# Setting the mean nearest-neighbour distance of Co (fcc) by adjusting the thickness of a film with (001) faces

The mean nearest-neighbour distance of Co (fcc) should come to 2.4731 Å, within 0.0020 Å. Runs with PET-OMat-S in UPET search for the thickness of a film with (001) faces that gives it. Runs are possible only at 3.5, 8.7, 13.9 and 19.1 Å.

The first run, at 8.7 Å, gives 2.4596 Å. That is too low, and one run does not show which way to go, so a second run follows at 13.9 Å: 2.4682 Å. The last step went the right way but not far enough, so the next run goes further, to 19.1 Å: 2.4731 Å. This is within tolerance of the target, so the search ends.